I search 11 films with (110) faces for an ionisation energy of 5.66 eV, within 0.08 eV. Each candidate gets its own PBEsol calculation in GPAW 26.7.0. The band gap of each candidate is known from earlier calculations and appears in the table below.

\begin{tabular}{lrrr}
\hline
candidate & crystal structure & film & band gap (eV) \\
\hline
RbBr(110) & rock salt & 9.7 Å & 3.8 \\
Ti2N2O(110) & Cmc2\_1 & 15.4 Å & 2.1 \\
K3Sb(110) & Fm-3m & 5.9 Å & 0.2 \\
Si3SO5(110) & – & 11 Å, S at the surface & 3.0 \\
TlCuSe2(110) & I-42d & 6.2 Å & 0.3 \\
ZnSe2(110) & Pa-3 & 8.8 Å & 0.9 \\
BAs(110) & zinc blende & 6.7 Å & 0.4 \\
CdGeAs2(110) & I-42d & 6.3 Å & 0.3 \\
YAuSn(110) & half-Heusler & 4.7 Å & 0.4 \\
Ga2GeTe(110) & I-42d & 4.2 Å & 1.1 \\
Ba2PtH6(110) & Cmce & 8.2 Å & 2.0 \\
\hline
\end{tabular}

I let earlier results for films with (110) faces guide the choice. In those, the ionisation energy is mostly higher where the band gap is larger. For YAuSn(110), the first candidate, the ionisation energy comes out at 3.91 eV. Too low, so I move to a larger band gap. Ti2N2O(110) has 2.1 eV and comes out at 4.69 eV. Since the result lies below the target, I pick Si3SO5(110), whose band gap is larger at 3.0 eV. It gives 7.07 eV. I have no untried candidate left in the range that matters. The data and the search rule put the band gap of the wanted crystal between 2.1 eV and 3.0 eV, yet every remaining crystal lies outside that window. Ti2N2O(110) comes closest with 4.69 eV.